### Determination of the biaxial strain in the (10-10) plane that sets the density of Cu2AgAu (P3m1)

Target: a density of 12.592 g/cm³ for Cu2AgAu (P3m1), within 0.020 g/cm³. Variable: biaxial strain in the (10-10) plane. Method: PBEsol in Quantum ESPRESSO. For this search, runs are limited to -2.4, -1.2, 0, +1.2 and +2.4 %.

Starting point: 0 %, with a result of 12.517 g/cm³.
With the result too low, the search turns to the side indicated by physics: stretching a crystal usually lowers its density. Accordingly, -1.2 % is run next and returns 12.633 g/cm³.
The target of 12.592 g/cm³ lies between the results for -1.2 % and 0 %, two neighbouring settings, but neither result is within the tolerance. The search ends without a match. The closest result is 12.633 g/cm³, from -1.2 %. A straight line between the two results reaches 12.592 g/cm³ at about -0.8 %.